We want the thickness of a film with (0001) faces at which Ti2O3 (R-3c) has a mean nearest-neighbour distance of 1.939 Å, give or take 0.004 Å. To find it we run r2SCAN calculations with the unnamed code. Now, runs can be done at 4.6, 6.9, 9.2 and 11.5 Å, but not at any other setting.

Beginning at 6.9 Å, the result is 1.919 Å.
That is too low, and from a single run we can't tell which way to move, so the second run goes at 9.2 Å. It gives 1.941 Å.
So we have hit the target of 1.939 Å within the tolerance, and it took two runs in total.